The task is to find the biaxial strain in the (0001) plane at which GaIn3O6 (R3) has a density of 7.29 g/cm³, to within 0.01 g/cm³. I use PET-OMAD-S in UPET 0.3.1 for the runs. Runs are possible at -3, -2, -1 and 0 %, and at no settings outside this list.

I start at -1 %, which gives 7.16 g/cm³. The value so far is too low. Since stretching a crystal usually lowers its density, I moved to -2 %, which gave 7.23 g/cm³. The straight line through the last two results crosses the target at about -2.9 %. At the nearest setting, -3 %, I get 7.29 g/cm³. This result is close enough to the target of 7.29 g/cm³, and I end the search after three runs.